For PbZrO3 (cubic perovskite), we vary the pressure until the mean nearest-neighbour distance matches 2.2257 Å to within 0.0020 Å, calculated with PBEsol in CP2K. Runs can be carried out only at 0, 4, 8 and 12 GPa, with no intermediate settings.

The search begins at 4 GPa, with a result of 2.2408 Å. 12 GPa is chosen next because the value is too high and pressure usually brings the atoms closer together. This run gives 2.2112 Å. Linear estimation from the two latest runs gives about 8.1 GPa. The nearest available setting is 8 GPa, which returns 2.2253 Å. The search is complete after three runs, since this value matches the target within the tolerance.